## Setting the band gap of Si5GeN8 (Pm) by adjustment of the share of Si replaced by Sn

For Si5GeN8 (Pm), the aim is a band gap of 1.24 eV, within 0.20 eV, and the quantity to be varied is the share of Si replaced by Sn. The calculations were carried out at the PBE level in VASP 6.6.1. Calculations are, however, available only at 0, 20, 60 and 80 %, so the answer must be drawn from these settings alone.

At 20 %, the calculation yields 2.64 eV. The result lies above the target, but one run cannot indicate the direction to move. A second run at 0 % gives 3.91 eV. Taking the last two results to lie on a straight line gives an estimate of about 42 %, and the run is made at the nearest available setting, 60 %. It gives 1.14 eV. This falls within the tolerance, and the search concludes after three runs.